The question is at which biaxial strain in the (001) plane the minimum direct gap of PbTiO3 (P4mm) reaches 1.621 eV, within 0.010 eV. Calculations with vdW-DF-C09 in SIESTA 5.4.2 answer it. Runs are available only at 0, +1.2, +2.4 and +3.6 %.

Starting at 0 %, the calculation gives 1.835 eV. The starting setting was the most extreme one available. Its value exceeded the target. Settings on the far side do not exist, so the search moved the other way. With +1.2 %, the value is 1.705 eV. A linear estimate from the last two runs puts the target near +2.0 %. The closest setting is +2.4 %, which gives 1.627 eV. No further runs are needed. The tolerance is met.